The question is which biaxial strain in its plane gives In2SeS (single layer) a minimum direct gap of 1.592 eV, within a tolerance of 0.040 eV. Each step is a calculation with PBEsol, carried out in GPAW 26.7.0. Runs are available at -1.5, 0, +1.5 and +3 % and at no other settings.

A first calculation at 0 % yields 1.847 eV.

That is too high, but a single run does not reveal which way to go, so a second run follows at -1.5 %. It gives 2.107 eV.

Fitting a straight line to the last two points puts the target near +1.5 %. At +1.5 %, the nearest setting available, the result is 1.582 eV.

With that, the target of 1.592 eV is met within the tolerance, and three runs turned out to be enough.